Of 12 crystals that contain oxygen, one with a band gap of 3.88 eV, within 0.10 eV, is sought. Each candidate is calculated in turn with LDA in CP2K. Values of mean nearest-neighbour distance from earlier calculations are as follows.

| candidate | mean nearest-neighbour distance (Å) |
|---|---|
| TiAlBi2O6 (Fm-3m) | 2.051 |
| CdSnO3 (Pnma) | 2.083 |
| MgZnGe2O6 (R3) | 1.879 |
| ScIn3Cu4O8 (C2/m) | 1.896 |
| ZrMn2PbO6 (R3) | 1.981 |
| Cr2SeI2O (Pmm2) | 2.356 |
| ScNiO3 (P4mm) | 1.879 |
| MgPb3O4 (P4/mmm) | 2.220 |
| AlGa2InO6 (R3) | 1.923 |
| Al2CO (P-6m2) | 1.972 |
| GaPO4 (Pnma) | 1.589 |
| ZrGe2SnO6 (R3m) | 1.982 |

Earlier results for crystals that contain oxygen show that those with a larger mean nearest-neighbour distance mostly have a smaller band gap. This guides the choice among the candidates.

Starting with CdSnO3, the band gap comes out as 0.92 eV.

Too low, so a crystal with a smaller mean nearest-neighbour distance is next: GaPO4, with mean nearest-neighbour distance 1.589 Å. It gives 3.84 eV.

The result matches the target 3.88 eV, so this is the crystal looked for. The search stops after two runs.